### Matching a set elastic constant C11 across crystals that contain strontium

This entry searches 16 crystals that contain strontium for an elastic constant C11 of 211 GPa. A deviation of 10 GPa is accepted. Each candidate is calculated in turn with PBE in VASP 6.6.1.

The table below lists one value per candidate. That value is the formation energy, taken from earlier calculations.

| candidate | structure | formation energy (eV/atom) |
|---|---|---|
| Sr2HfPbO6 | Fm-3m | -2.4954 |
| SrLi3InTe4 | P-43m | -0.7627 |
| Sr2TiPbO6 | P4/mmm | -2.3388 |
| Sr2ZrPbO6 | P4/mmm | -2.4374 |
| Sr3Zr2SnO9 | P4/mmm | -2.9160 |
| SrLi3GaTe4 | P-43m | -0.7386 |
| Sr2ScNbO6 | P4/mmm | -3.0864 |
| Sr2TiPbO6 | P4mm | -2.3797 |
| SrIn2SbP | P6_3mc | -0.5054 |
| SrCuSb | half-Heusler | -0.5464 |
| Sr2MgWO6 | Fm-3m | -2.7645 |
| Sr3CaPtO6 | R-3c | -2.3342 |
| SrCdF4 | P4/mmm | -3.0389 |
| Sr2HfSnO6 | P4/m | -2.8105 |
| BaSrTi2O6 | Fm-3m | -3.1356 |
| Sr2HfTiO6 | P4mm | -3.2640 |

For crystals that contain strontium, the formation energy and the elastic constant C11 tend to move in opposite directions. A higher formation energy usually means a lower elastic constant C11. The search uses this pattern. The first candidate is SrLi3GaTe4. Its elastic constant C11 comes out as 44 GPa. The target is higher. Hence Sr2ZrPbO6 is tried, whose formation energy is lower at -2.4374 eV/atom. Its value is 225 GPa. The last two results, joined by a straight line, suggest a formation energy of about -2.3060 eV/atom. Among those left, Sr3CaPtO6 (-2.3342 eV/atom) is closest, and it gives 162 GPa. A result that is too low calls for a lower formation energy. The candidate Sr2TiPbO6 (P4mm) has -2.3797 eV/atom. It yields 206 GPa. The crystal matches the target within the tolerance. No further candidates are needed.